# Search over biaxial strain in the (0001) plane for a target density in Y2CoAgBi2 (R3m)

For Y2CoAgBi2 (R3m), we look for the biaxial strain in the (0001) plane that gives a density of 8.850 g/cm³ within 0.020 g/cm³, using PBEsol calculations in VASP 6.6.1. The setup permits runs at -2, -1, 0, +1 and +2 %. No intermediate or further settings enter the calculation.

The first run, at 0 %, gives 8.962 g/cm³. So far the value is too high. We know that stretching a crystal usually lowers its density. The next run therefore uses +2 % and returns 8.747 g/cm³. A straight line through the last two runs reaches the target at about +1.0 %. The nearest available setting is +1 %, and it gives 8.854 g/cm³. The result meets the target of 8.850 g/cm³ within the tolerance, so the search stops here.

We collect every run from the steps above in the following table, in the order of execution.

| strain (%) | density (g/cm³) |
|---|---|
| 0 | 8.962 |
| 2 | 8.747 |
| 1 | 8.854 |